### Determination of the pressure at which ZrHfO4 (P-4m2) attains a prescribed density

The aim is to identify the pressure for which the density of ZrHfO4 (P-4m2) equals 8.904 g/cm³ to within 0.030 g/cm³. This is addressed by calculations with VASP 6.6.1 at the PBEsol level. Runs can be carried out at 0, 4, 8, 12 and 16 GPa and at no other settings.

Starting at 16 GPa, the calculation yields 9.038 g/cm³.

The last value was found to be too high. This points to the side of 12 GPa, because pressure raises the density, and a value of 8.903 g/cm³ was obtained with that setting. The target value, 8.904 g/cm³, is thus reached within the tolerance, and the search was stopped.